The aim was to find which of 14 crystals that contain zinc has a band gap of 1.38 eV, within 0.06 eV. Candidates were calculated one after another using PBE+D3(BJ) in VASP 6.6.1. The following table reports, for each candidate, the formation energy obtained in earlier calculations.

| candidate | formation energy (eV/atom) |
|---|---|
| ZnCdP2O6 (R3) | -1.4708 |
| CaZnSn2O4 (P4mm) | -1.6663 |
| ZnGeBr6 (R3) | -0.8090 |
| ZnCoAsCl (Cm) | 0.0329 |
| Zn2AsI (R3m) | -0.3072 |
| Zn2PI (R3m) | -0.3468 |
| ZnCu (CsCl type) | -0.0924 |
| ZnPbF6 (P4/mmm) | -1.8498 |
| Zn2BiSbN4 (I-4m2) | 0.4953 |
| ZnSnO2 (I4mm) | -1.3296 |
| MgZnBr4 (C2/m) | -1.3700 |
| ZnAg2SiH8 (P3m1) | 0.4153 |
| Zn2NCl (P3m1) | -0.3028 |
| ZnPbTe2 (P-6m2) | -0.1051 |

In earlier results for crystals that contain zinc, crystals whose formation energy is higher mostly have a smaller band gap. We rely on this trend when selecting candidates.

The first calculation, for ZnAg2SiH8, gave 0.00 eV. The value was too low. The next candidate, ZnGeBr6, has a lower formation energy of -0.8090 eV/atom, and it gave 1.35 eV. It is therefore the crystal that was looked for. The search required two runs.